Finding a target Debye temperature among crystals that contain gallium

The search covers 11 crystals that contain gallium. Target: a Debye temperature of 131 K, within 9 K. Each run is one MACE-MPA-0 calculation in MACE for one candidate.

Earlier calculations give the volume per atom of each candidate:

| candidate | volume per atom (Å³) |
|---|---|
| Al4Ga3As7 (R3m) | 23.5 |
| AlGaBAs3 (C222_1) | 20.1 |
| CsGaCl3 (cubic perovskite) | 28.6 |
| AlGaIn2Sb4 (Pmm2) | 32.8 |
| GaTe (rock salt) | 26.0 |
| GaAuTe2 (R3m) | 32.0 |
| YSc4GaN6 (P2/c) | 11.8 |
| Al3Ga2As4P (Imm2) | 22.9 |
| ScGaCu2O4 (P-31m) | 12.3 |
| NbGaO4 (I-4m2) | 12.7 |
| AlGa2SbN2 (P3m1) | 16.6 |

Earlier results for crystals that contain gallium give a useful rule. A larger volume per atom mostly comes with a lower Debye temperature. So the volume per atom guides the choice.

We calculate GaTe first. It gives 214 K. Above the target. Next candidate: CsGaCl3, with a larger volume per atom of 28.6 Å³. Result: 205 K. The result is above the target. Next: a crystal with a larger volume per atom, namely GaAuTe2 (32.0 Å³). Result: 129 K. So this is the crystal we were looking for.